### Finding the biaxial strain in the (11-20) plane that gives CrTe (NiAs type) the wanted net spin moment per atom

The task here is to find the biaxial strain in the (11-20) plane at which CrTe (NiAs type) has a net spin moment per atom of 1.704 μB, allowing 0.007 μB either way. The calculations use LDA in CP2K 2026.2. The settings at which I am able to carry out runs are -2.4, -1.2, 0, +1.2 and +2.4 %.

I begin at +2.4 %, which gives 1.842 μB. My first run used a setting at the end of the range, and its value came out too high. Only settings on one side remain, so I try 0 % next, which gives 1.780 μB. A straight line through the last two runs reaches the target at about -2.9 %. The nearest setting available is -2.4 %, which gives 1.700 μB. With this I have reached 1.704 μB within the tolerance, after three runs in all.

For reference, here are all the runs from this section, in the order I carried them out.

```
strain (%)  net moment per atom (μB)
2.4                            1.842
0                              1.780
-2.4                           1.700
```